Our task is to find the pressure for which the density of MgZnSi2N4 (Pc) comes to 4.119 g/cm³, allowing a deviation of 0.020 g/cm³. The calculations are done with PET-MAD-S 1.6 in UPET 0.3.1. Only a fixed set of settings is available for the runs, namely 0, 5, 10 and 20 GPa.

To start, we try 0 GPa, which gives 4.010 g/cm³. The result so far is too low. Since pressure raises the density, the next setting should lie on the side that corrects this, so we ran 5 GPa, which gave 4.114 g/cm³. The value is within the tolerance, which completes the search after two runs.